On the share of O replaced by N required for a given lattice parameter c in ZrSiO4 (I4_1/a)

At which share of O replaced by N does the lattice parameter c of ZrSiO4 (I4_1/a) reach 10.6305 Å, within 0.0008 Å? This was determined by PET-OMat-S calculations in UPET 0.3.1. Results can be obtained at 0, 3.12, 6.25 and 12.5 %, but not at intermediate or further settings.

The search begins at 6.25 %, where the result is 10.6249 Å. Being below the target, the first value does not by itself indicate how to proceed, so 12.5 % is tried next and gives 10.6303 Å. The tolerance is satisfied with this run, which concludes the search after two runs.